### Screening crystals that contain ruthenium by density of states near the Fermi level

The search is for a crystal among 13 crystals that contain ruthenium whose density of states near the Fermi level is 0.84 states/eV per atom, within 0.02 states/eV per atom. Candidates are calculated one at a time with PBEsol in SIESTA 5.4.2. The geometries come from an earlier relaxation with r2SCAN.

For all candidates, the mean atomic mass is known beforehand. It is listed below.

```
candidate             mean atomic mass (u)
CuRu5 (P-6m2)                        94.82
TiAl2RuW (I4mm)                      77.35
NiRuSi4 (R-3m)                       45.35
KLaRu2O6 (I-42m)                     47.61
Sr2TaRuO6 (P4/mmm)                   55.33
Ta3Ru (Cmcm)                        160.98
TaRu6W (P4/mmm)                     121.40
PtRu9 (P-6m2)                       110.47
RuWN (P4/nmm)                        99.64
Ba2TaRuO6 (P4/mmm)                   65.27
TiTaCuRu (P4mm)                      98.36
TiRuO4 (Cmmm)                        35.49
TiTa2Nb2Ru5 (P4/mmm)                110.09
```

Previous results for crystals that contain ruthenium show mean atomic mass and density of states near the Fermi level rising mostly together, those with a higher mean atomic mass having a higher density of states near the Fermi level. This guides the selection.

First, TiRuO4 is calculated. Its density of states near the Fermi level comes out as 0.60 states/eV per atom. Since the value is too low, TiAl2RuW is chosen next for its higher mean atomic mass of 77.35 u. It yields 0.72 states/eV per atom. The last two results, joined by a straight line, point to a mean atomic mass of about 119.21 u. The next candidate is TaRu6W, whose mean atomic mass of 121.40 u comes closest, and it gives 1.04 states/eV per atom. A straight line through the last two results suggests a mean atomic mass near 93.87 u. CuRu5, at 94.82 u, is the nearest remaining candidate and yields 0.85 states/eV per atom. The value matches 0.84 states/eV per atom within the tolerance, so this is the crystal sought.